Screening crystals that contain phosphorus for a target minimum direct gap

We look for a crystal among 9 crystals that contain phosphorus whose minimum direct gap is 7.71 eV, to within 0.30 eV. Each candidate is calculated in turn with r2SCAN0, using the unnamed plane-wave code. The geometries were taken from an earlier relaxation with PBEsol.

Known values of the mean atomic mass for the candidates are collected in this table.

| candidate | mean atomic mass (u) |
|---|---|
| In5As4P (I-4) | 90.48 |
| GaPO4 (I-4) | 27.45 |
| Al2Ga4As3P3 (Pm) | 54.21 |
| AlPO4 (I-4) | 20.33 |
| Ga3In2P5 (R3m) | 59.37 |
| Al2Ga4Sb3P3 (Pm) | 65.92 |
| Al2GaIn2P5 (R3m) | 50.82 |
| AlP (zinc blende) | 28.98 |
| BPO4 (I-4) | 17.63 |

In earlier results for crystals that contain phosphorus, crystals with a higher mean atomic mass were mostly found to have a smaller minimum direct gap. This is taken into account when selecting the next candidate.

We start with BPO4, which gives 10.77 eV. The result lies above the target. We therefore move to a higher mean atomic mass and calculate AlP (28.98 u), which yields 5.28 eV. From a linear estimate through the last two results, the target lies near a mean atomic mass of 23.96 u. The closest remaining candidate is GaPO4, at 27.45 u, which gives 8.17 eV. According to the search rule and the results of the three runs made so far, the wanted mean atomic mass lies between 27.45 u and 28.98 u. None of the crystals not yet tried lies in that range. The search therefore ends without a match, the closest result being that of GaPO4 at 8.17 eV.